Our question is at what biaxial strain in the (100) plane the in-plane stress of TaVO5 (P2_1/m) reaches -5.317 GPa, allowing a tolerance of 0.700 GPa. To answer it, we run calculations with PBE in VASP. Only -2, -1, +1 and +2 % are available as settings for the runs, and any answer must be chosen from among them.

Our first calculation, at -1 %, yields -3.779 GPa.

Because the current value is too high, we need to push it the other way. Here a basic physical fact helps: more stretching needs more tensile stress. Following it, we choose -2 % and obtain -7.296 GPa. The search stops at this point because the target -5.317 GPa falls between the results of the neighbouring settings -2 % and -1 %, and both lie outside the tolerance. The closer one is -1 %, giving -3.779 GPa. Interpolating along a straight line between the two results places the target at about -1.4 %.